The search concerns 13 crystals of three elements, and the goal is an elastic constant C11 of 228.6 GPa, within 9.0 GPa. With SevenNet-0 in SevenNet, the candidates are calculated one at a time. Values of the volume per atom, known from earlier calculations, are available for all candidates and are gathered below.

```
candidate	structure	volume per atom (Å³)
Fe4CoNi3	I4/mmm	11.30
AlCo4Si	P-6m2	11.04
Zr2NbO6	I4/mmm	11.10
Ga6AsN5	P31m	13.47
Al2GaAs3	P3m1	23.59
Ni3Si5Sb	P3m1	14.65
Fe2NiPt	P3m1	12.32
MnNiO3	R-3	9.93
Li2CdSi	Heusler	15.87
Ba4SrO5	I4/mmm	21.25
ScInSe2	R3m	26.29
Zr3AlIn2	P4/mmm	21.39
ThPd2Ge2	I4/mmm	19.31
```

Within crystals of three elements, earlier results show the elastic constant C11 mostly falling as the volume per atom rises, so that a larger volume per atom points to a lower elastic constant C11. This guides the selection.

The search starts with Ga6AsN5. Its elastic constant C11 is 159.9 GPa.

With the last value too low, MnNiO3 is taken next, as its volume per atom (9.93 Å³) is smaller. The calculation yields 234.1 GPa.

Since this falls within the tolerance, the search is complete and this crystal is the answer.